This memo describes a search among 8 crystals of space group I-4m2 that contain nitrogen for a crystal whose Young's modulus is 179.4 GPa, within 20.0 GPa. Each candidate is calculated in turn with PBE in VASP.

For each candidate, the mean nearest-neighbour distance has been calculated before. These values are collected in the table below.

| candidate | mean nearest-neighbour distance (Å) |
|---|---|
| Al3P2N | 2.18 |
| B3PN2 | 1.68 |
| AlB2N3 | 1.65 |
| AlGa2N3 | 1.94 |
| AlB2PN2 | 1.78 |
| Al3As2N | 2.23 |
| YSc2InN4 | 2.26 |
| Sc2AlN3 | 2.03 |

Among crystals of space group I-4m2 that contain nitrogen, a larger mean nearest-neighbour distance has mostly gone together with a lower Young's modulus in earlier results, and the search uses this to choose the next candidate.

We start with AlB2PN2, which gives 388.7 GPa.

That is too high. A candidate with a larger mean nearest-neighbour distance is needed, so Al3P2N (2.18 Å) comes next and gives 143.1 GPa.

The result is below the target. We therefore move to a crystal with a smaller mean nearest-neighbour distance, namely Sc2AlN3 (2.03 Å), which gives 146.3 GPa.

This is too low, so the next candidate has a smaller mean nearest-neighbour distance: AlGa2N3, whose mean nearest-neighbour distance is 1.94 Å. It gives 269.9 GPa.

The search stops here. Based on the results collected and the rule used for the search, the crystal we are looking for should have a mean nearest-neighbour distance between 1.94 Å and 2.03 Å, but no candidate that has not yet been tried lies in that interval. The nearest value found was 146.3 GPa, for Sc2AlN3.